Calculations with LDA in SIESTA 5.4.2 were run to find the biaxial strain in the (001) plane that brought the strain normal to the plane of ZnIn2Te4 (I-4) to −1.16 % within 0.10 %. The available runs covered -1, -0.5, +0.5 and +1 %, and nothing in between or beyond.

The search started at −1 %, which gave 1.11 %. It was known that a crystal that is stretched in a plane usually gets thinner across it. As the current value was too high, the search moved to −0.5 %, which gave 0.56 %.

A straight-line estimate through the last two results gave roughly +1.06 %. Rounded to the nearest available setting, +1 %, this yielded −1.12 %. This was within the tolerance, and the search ended after three runs.